**Adjusting pressure to reach a target density for RuSi (P2_13)**

The aim here is to find the pressure for which RuSi (P2_13) has a density of 8.246 g/cm³, to within 0.010 g/cm³. Calculations were carried out with the unnamed code at the PBE level. Runs are available at 0, 1.5, 3, 4.5 and 6 GPa and at no other settings.

We began at 3 GPa, which yields 8.190 g/cm³. The current value is too low. As pressure raises the density, the appropriate next setting is 6 GPa, and this yields 8.297 g/cm³. A linear estimate based on the last two points places the target near 4.6 GPa. We therefore ran at 4.5 GPa, the closest setting available, and obtained 8.245 g/cm³. As this falls within the tolerance, the search stops, having taken three runs in total.